Finding a crystal with a target effective hole mass among crystals of space group I-4m2

The aim is to find, among 10 crystals of space group I-4m2, one with an effective hole mass of 0.541 mₑ to within 0.090 mₑ. Each candidate is calculated in turn with r2SCAN in VASP. The table lists the band gap for each candidate, taken from earlier calculations.

| candidate | band gap (eV) |
|---|---|
| ZnCd4Se5 | 1.1 |
| KGaF4 | 6.1 |
| MgCd2Te3 | 1.7 |
| NbAlSiGeO8 | 3.8 |
| AlGa2As2P | 1.8 |
| Zn5Se2S3 | 2.2 |
| Sc2AgAsSe2 | 1.3 |
| Mg3Hg2S5 | 1.4 |
| MgZn2SeS2 | 2.6 |
| ScNbSi2O8 | 3.3 |

For crystals of space group I-4m2, earlier results link a larger band gap to a larger effective hole mass in most cases. Candidates are picked with this in mind.

First, Zn5Se2S3: the result is 0.389 mₑ.

The result falls short of the target. We move to a larger band gap and take ScNbSi2O8 (3.3 eV), which yields 2.442 mₑ.

Linear estimate from the last two results: a band gap of about 2.3 eV. The nearest remaining candidate, MgZn2SeS2 at 2.6 eV, gives 0.478 mₑ.

This is within the tolerance, so this crystal is the one sought.